**Solution: choosing the biaxial strain in the (100) plane that gives Zr2N2O (I4/mmm) its wanted mean nearest-neighbour distance**

Sought is the biaxial strain in the (100) plane that brings the mean nearest-neighbour distance of Zr2N2O (I4/mmm) to 2.0448 Å, to within 0.0010 Å, as calculated with SCAN+rVV10 in VASP 6.6.1. Runs can be done only at 0, +1, +2 and +3 %.

At 0 %, the first run gives 2.0381 Å. So far the result is too low, and stretching a crystal usually moves its atoms apart. This points to +1 % as the next setting. It gives 2.0421 Å. From the last two runs, a linear estimate gives about +1.7 %. Of the settings available, +2 % is nearest: 2.0469 Å. Final answer: none of the settings works. The results for +1 % and +2 %, two neighbouring settings, bracket the target of 2.0448 Å, but both lie outside the tolerance. The best is +2 %, with 2.0469 Å. Linear interpolation reaches the target at roughly +1.6 %.